Aim: find among 14 crystals that contain tantalum one whose effective electron mass is 1.13 mₑ, within 0.05 mₑ. Candidates are run one by one with LDA in VASP 6.6.1. Before these calculations, all structures were relaxed with PBEsol.

For each candidate, the band gap from previous calculations is listed below.

| candidate | band gap (eV) |
|---|---|
| LuTaO4 (Pnc2) | 3.6 |
| YTaO4 (P4/nbm) | 4.1 |
| Ta2Zn2O7 (Fd-3m) | 1.6 |
| Na2TaNbO6 (R3) | 2.5 |
| LaYTa2O8 (P2) | 3.8 |
| TaNbS5 (P2/m) | 0.4 |
| Ta2CdO6 (P4_2/mnm) | 2.7 |
| ScTaO4 (Pnc2) | 3.5 |
| LaYTa2O8 (C2) | 3.9 |
| Li2TaNbO6 (R-3) | 2.8 |
| LuYTa2O8 (C2) | 3.9 |
| Ta2ZnO6 (P4_2/mnm) | 2.7 |
| NaLiTaNbO6 (R3) | 3.1 |
| LaTaO4 (Pmn2_1) | 3.8 |

Previous results suggest that, for crystals that contain tantalum, the effective electron mass is mostly larger where the band gap is larger. Candidates are picked with this in mind.

The first candidate is Ta2ZnO6, and its effective electron mass comes out as 0.90 mₑ. Below target, hence a candidate with a larger band gap: NaLiTaNbO6, with 3.1 eV, giving 1.14 mₑ. That matches the target of 1.13 mₑ. Search closed after two runs.